Search over pressure for a chosen lattice parameter c of C (P6_3/mmc)

For C (P6_3/mmc), the pressure is varied until the lattice parameter c reaches 5.973 Å within 0.040 Å. All runs use GFN1-xTB in tblite. Runs are available only at the following settings: 0, 2, 4 and 8 GPa.

The initial run is made at 0 GPa and gives 6.534 Å. 2 GPa is chosen next because the value is too high and pressure usually shortens the lattice parameters. The calculation returns 6.176 Å. From the last two runs, a linear estimate places the target at about 3.1 GPa. At 4 GPa, the nearest setting available, the result is 5.971 Å. This is within the tolerance of the target, and the search ends after three runs.